Pressure as a control parameter for the lattice parameter c of Zr2Hf3N5 (R-3m)

Calculations at the r2SCAN level with VASP 6.6.1 were used to find the pressure for which the lattice parameter c of Zr2Hf3N5 (R-3m) equals 39.1148 Å to within 0.0300 Å. No runs are possible at settings other than 0, 4, 8 and 12 GPa.

A value of 39.4883 Å resulted from the initial run at 0 GPa. The value obtained so far was too high. Since pressure usually shortens the lattice parameters, the search moved to 4 GPa, which gave 39.2929 Å. A linear estimate based on the last two results places the target near 7.6 GPa. The closest available setting is 8 GPa, at which 39.1114 Å was obtained. The target of 39.1148 Å is thus met within the tolerance, and the search was concluded after three runs.